The share of Sb replaced by As at which AlGa2InSb4 (Cm) reaches a desired lattice parameter b

This search asks which share of Sb replaced by As gives AlGa2InSb4 (Cm) a lattice parameter b of 4.4785 Å, to within 0.0200 Å. Each step is a PBE calculation in the unnamed code. Only the settings 0, 25, 50, 75 and 100 % are available for calculation.

A first calculation at 50 % yields 4.3135 Å. Too low. To find the direction, we add a run at 0 % and obtain 4.4706 Å. The value of 4.4706 Å at 0 % meets the target, so we stop here, after two runs.